Which of these 11 films that contain gallium has an ionisation energy of 4.573 eV, within 0.040 eV? I calculated the ionisation energy one candidate at a time with PBE in Quantum ESPRESSO. Here is the mean nearest-neighbour distance for each candidate, taken from earlier calculations.

```
candidate           crystal structure                    film  mean nearest-neighbour distance (Å)
GaAlN2(010)                        Cm                   4.8 Å                                 1.86
GaInAsP(11-20)                    R3m                   8.3 Å                                 2.48
Ga5BiSb4(11-20)                   R3m                   4.4 Å                                 2.66
Al2Ga3As3P2(11-20)                R3m                   4.0 Å                                 2.37
AlGa4P5(100)                    I-4m2                   3.9 Å                                 2.30
GaP(10-10)                   wurtzite                  13.4 Å                                 2.35
CaGa2P2(11-20)               P6_3/mmc                   3.9 Å                                 2.41
Ga3InO6(0001)                       –  9 Å, In at the surface                                 1.93
Ga4In2AsP4N(100)                    –   8 Å, N at the surface                                 2.28
GaInBi2(11-20)                   P3m1                   4.7 Å                                 2.79
Ga3As2N(100)                     Imm2                   5.7 Å                                 2.12
```

The choice leans on earlier results for films that contain gallium, where a larger mean nearest-neighbour distance has mostly meant a lower ionisation energy. Al2Ga3As3P2(11-20) goes first and comes out at 5.489 eV. The result is above the target, so the next candidate should have a larger mean nearest-neighbour distance. GaInBi2(11-20) has 2.79 Å and comes out at 4.585 eV. This crystal fits the target of 4.573 eV. The search ends here.